Screening crystals of space group Pm by density

I am looking for a crystal among 11 crystals of space group Pm whose density is 9.87 g/cm³, within 0.20 g/cm³. Each candidate is calculated in turn with PBE in VASP. Each candidate's mean atomic mass is already available and appears in the table below.

| candidate | mean atomic mass (u) |
|---|---|
| Nb2BiSbO10 | 48.3 |
| ZrTi3Si3Ge | 49.0 |
| Pd2PtIrSi4 | 89.1 |
| Ga2BP3 | 40.5 |
| Pd5Pt3Ge8 | 106.1 |
| Al2GaSb2As | 73.7 |
| SiGeSn2 | 84.5 |
| Zn2Cd2SeS3 | 66.3 |
| Al2GaBP4 | 32.3 |
| Ga3In3SbP5 | 69.2 |
| SiGe5Sn2 | 78.6 |

For crystals of space group Pm, those whose mean atomic mass is higher have mostly had a density that is higher as well, according to earlier results. That guides which candidate comes next.

The calculation for Nb2BiSbO10, the first candidate, gives 5.55 g/cm³. The value falls short, so I move to Pd2PtIrSi4, where the mean atomic mass is higher (89.1 u). It gives 9.86 g/cm³. That matches the target of 9.87 g/cm³, and the search stops after two runs.